This brief seeks the biaxial strain in the (001) plane that brings the volume per atom of VWMo2S8 (Pmm2) to 18.31 Å³ within 0.07 Å³, using PBE+D3(BJ) in VASP. The choice of setting is confined to 0, +1.5, +3 and +4.5 %.

The first run, at +1.5 %, gives 17.45 Å³. +3 % is chosen next because the value is too low and stretching a crystal usually gives it more volume. It gives 17.90 Å³. A straight line through the last two runs reaches the target at about +4.4 %. The nearest available setting is +4.5 %, which gives 18.34 Å³. This is within the tolerance, so the search ends.